Calculations with SCAN in VASP are made, candidate by candidate, to find which of 8 point defects in crystals that contain oxygen reaches a change in volume per atom of 1.255 % within 0.200 %.

Values of distance to the site's neighbours from earlier calculations are available for all candidates. They are given below.

```
candidate   crystal structure                                                             defect  mean distance to neighbours (Å)
TaWO4                    Cmmm                                                             25% Br                             2.66
WO3                    P4/nmm                                          P-doped, cell of 32 atoms                             2.23
Al4CO4                 Cmc2_1                                                            12.5% S                             2.19
TiO2                 I4_1/amd  Hf-doped, −1% biaxial strain in the (001) plane, cell of 30 atoms                             2.03
Ag3O4                  P2_1/c                                                           16.7% Au                             1.98
Ba3Hf2SnO9             P4/mmm                                                            11.1% N                             2.13
SnSiO4                   Cmmm                                                            12.5% N                             2.06
Ir3RuO8                  Cmmm                                         Sb-doped, cell of 24 atoms                             1.99
```

For point defects in crystals that contain oxygen, earlier results indicate that the change in volume per atom is mostly larger where the distance to the site's neighbours is larger. Candidates are chosen accordingly.

The change in volume per atom of TaWO4 with 25% Br, taken first, comes out as 21.864 %. With the result too high, Hf-doped TiO2 is calculated next, as its distance to the site's neighbours of 2.03 Å is smaller. The value obtained is 1.670 %. The last two results, joined by a straight line, point to a distance to the site's neighbours of about 2.02 Å. The candidate Sb-doped Ir3RuO8, with 1.99 Å, lies closest and gives 1.563 %. A smaller distance to the site's neighbours is sought because the last value is too high. The candidate Ag3O4 with 16.7% Au (1.98 Å) is taken and gives 1.186 %. This result is close enough to 1.255 %, and the crystal is taken as the one sought. In total, four runs were made.